For H4CSN2 (Pmc2_1), the goal is a lattice parameter a of 8.23 Å, with a tolerance of 0.03 Å. The setting to vary is the pressure, and each run is an r2SCAN+D3(BJ) calculation in the unnamed plane-wave code. The available runs cover 0, 1, 2 and 4 GPa and nothing in between.

The first run, at 2 GPa, gives 8.13 Å. The value so far is too low. Since pressure usually shortens the lattice parameters, the next setting to try is 0 GPa, which gives 8.45 Å. A linear estimate from the last two results points to about 1.4 GPa. We run the nearest available setting, 1 GPa, and get 8.30 Å. The search ends without a match. The target, 8.23 Å, falls between the results for 1 GPa and 2 GPa, two adjacent settings, yet both miss it by more than the tolerance. The nearest result is 8.30 Å, from 1 GPa. Drawing a straight line between the two results puts the target at roughly 1.4 GPa.